# Selecting from crystals that contain silicon by minimum direct gap

Which of 16 crystals that contain silicon has a minimum direct gap of 6.1 eV? A deviation of up to 0.2 eV is accepted. The minimum direct gap is computed with revTPSS in VASP, for one crystal after another. The calculations start from structures that had already been relaxed with r2SCAN. The table below gives the known mean atomic mass of each candidate.

```
candidate   structure  mean atomic mass (u)
NbAlSiGeO8      I-4m2                 29.05
SiGeO4        P-42_1m                 27.45
YNbSiGeO8       I-4m2                 34.21
Si7Ge              Pm                 33.65
HfSiO4        P-42_1m                 45.10
SiGe11             Cm                 68.92
Si2GeSnO8        P3m1                 31.29
SnSiO4           P321                 35.13
HfSiC2           P3m1                 57.65
AlSiP3           Pnma                 29.60
Si3GeSeN4O         P1                 30.79
SiGeO4           Pmmm                 27.45
Zn2SiH2O5        Imm2                 24.09
Ru4Si3Ge           R3                 70.15
TiSi2GeO8        P3m1                 25.39
SiO2               Cc                 20.03
```

For crystals that contain silicon, earlier results show a trend. Where the mean atomic mass is higher, the minimum direct gap is mostly smaller. The choice of candidates follows this trend. Candidate one is Si2GeSnO8. It yields 3.4 eV. Since the value is too low, the next crystal needs a lower mean atomic mass. SiO2 has a mean atomic mass of 20.03 u. Its calculated value is 6.1 eV. This is the crystal the search was looking for. It was found after two runs.